For MgO (rock salt), the thickness of a film with (110) faces giving an ionisation energy of 4.667 eV within 0.002 eV is searched for, using PBEsol as implemented in VASP. The settings considered here are restricted to 4.5, 10.4, 16.4 and 22.3 Å.

An initial run is made at 16.4 Å and results in 4.673 eV. The result exceeds the target. A second run, at 22.3 Å, is needed to establish the direction, and it gives 4.675 eV.

Since the value departed from the target, the direction is reversed and 10.4 Å is examined, giving 4.668 eV. The result is therefore sufficiently close to the target of 4.667 eV, and no further runs were needed.